# A target volume per atom among crystals that contain germanium

This section seeks, among 15 crystals that contain germanium, one whose volume per atom is 26.25 Å³ within 0.60 Å³. Each candidate is calculated in turn with MACE-MPA-0 in MACE. The following table gives the known mean atomic mass of every candidate.

```
candidate       structure  mean atomic mass (u)
Ta3Si4Ge2C5            Cm                    61
Rb4GeO4               P-1                    53
Ge3Sn4C              Amm2                    88
HfTiGeO6             Imm2                    44
SiGe2Pb              Pmm2                    95
TaNb2Ge6             C222                    89
CoGe                 Pnma                    66
Ni3Si2Ge             Pmmn                    51
Li2Al2SiGe3O12         P1                    25
CoNi2RuGe4             Pm                    71
RuGe2            fluorite                    82
Nb4SiGe2Sn3          Imm2                    90
MnGeO4               Cmmm                    32
ScGeSbS4            I-4m2                    53
TaWSi2Ge2          P4/mmm                    94
```

For crystals that contain germanium, earlier results indicate that a higher mean atomic mass usually comes with a larger volume per atom. The search uses this as a guide. First, CoNi2RuGe4 is calculated, giving a volume per atom of 14.05 Å³. Next comes SiGe2Pb, chosen for its higher mean atomic mass of 95 u because the last result was too low, and it yields 26.51 Å³. With this result inside the tolerance, the search among crystals ends after two runs.